This search looked for the share of Zr replaced by Sc that brought the density of ZrN (rock salt) to 6.55 g/cm³, with a tolerance of 0.10 g/cm³, using PBE in Quantum ESPRESSO 7.5. The set of settings at which runs could be made was restricted to 0, 25, 50, 75 and 100 %.

The search began at 50 %, which gave 5.79 g/cm³. The result was too low. With only one point, the direction was unknown, so 25 % was tried next, and it gave 6.51 g/cm³. The result lay close enough to the target of 6.55 g/cm³, so the search stopped here.